### Effect of strain along [110] under uniaxial stress on the uniaxial stress of CaO (rock salt)

The aim is to find the strain along [110] under uniaxial stress at which the uniaxial stress of CaO (rock salt) reaches 2.321 GPa, within 0.400 GPa. This is determined by calculations with PET-OMAD-S in UPET. Calculations can be carried out only at the following settings: -2.4, -1.2, +1.2 and +2.4 %.

The search begins at −2.4 %, where the result is −4.666 GPa. At this stage the result was too low. It is known that more stretching needs more tensile stress. Accordingly, the search moved to +1.2 %, where the calculated value was 2.167 GPa. The result 2.167 GPa at +1.2 % meets the target, and the search ends after two runs.